## Search among point defects in crystals that contain titanium for a target defect formation energy

Which of 9 point defects in crystals that contain titanium has a defect formation energy of 6.008 eV, within 0.200 eV? The defect formation energy is calculated with SevenNet-l3i5 in SevenNet, one candidate at a time. For each candidate, the outward shift of the neighbours is known from earlier calculations:

```
candidate,crystal structure,defect,mean outward shift of neighbours (Å)
TiPt,Pmma,"Pt vacancy, cell of 31 atoms",-0.03
HfTi2TaSi8,Pm,"Si vacancy (site 2 of 8), cell of 23 atoms",-0.05
TiTaAlC,P-3m1,"Ta vacancy, cell of 31 atoms",0.06
Mg4ZrTiO8,C2/m,"O vacancy (next to 3 Mg and 1 Ti), cell of 27 atoms",0.22
Ti2CN,P-3m1,"Ti vacancy (next to 3 C and 3 N), cell of 47 atoms",0.10
TiSiN2O,Cc,"Si-on-Ti antisite, cell of 40 atoms",-0.16
TiRu,CsCl type,"Ti vacancy, cell of 31 atoms",0.02
Hf3TiN4,Pm-3m,"N vacancy (next to 4 Hf and 2 Ti), cell of 31 atoms",-0.02
Mg2TiGeO6,R3,"Mg-on-Ge antisite, cell of 40 atoms",0.13
```

Among point defects in crystals that contain titanium, a larger outward shift of the neighbours has mostly gone with a higher defect formation energy in earlier results. The choice of the next candidate relies on this, within point defects in crystals that contain titanium only.

1. The first candidate is the Ta vacancy in TiTaAlC, with a defect formation energy of 3.192 eV.
2. Below target, so a larger outward shift of the neighbours is needed. The O vacancy in Mg4ZrTiO8, at 0.22 Å, gives 6.112 eV.

With this result the crystal meets the target of 6.008 eV, after two runs in all.